Target: a density of 4.556 g/cm³ for CaZn3O4 (Amm2), tolerance 0.008 g/cm³. Variable: biaxial strain in the (010) plane. Calculations: PBEsol in VASP. Calculations can be carried out for -2, -1, 0, +1 and +2 % only, and at no other setting.

The first run, at 0 %, gives 4.580 g/cm³. The current value is too high. Since stretching a crystal usually lowers its density, the next run uses +2 %. It gives 4.505 g/cm³. From a straight line through the two latest results, the target falls at roughly +0.6 %. The closest available setting is +1 %. It yields 4.542 g/cm³. The results for the adjacent settings 0 % and +1 % enclose 4.556 g/cm³, yet each lies outside the tolerance. The closest result belongs to +1 % and amounts to 4.542 g/cm³. Joining the two results by a straight line gives an estimate of about +0.6 % for the target.

The runs are summarized below in the sequence in which they were carried out.

```
strain (%)  density (g/cm³)
0                     4.580
2                     4.505
1                     4.542
```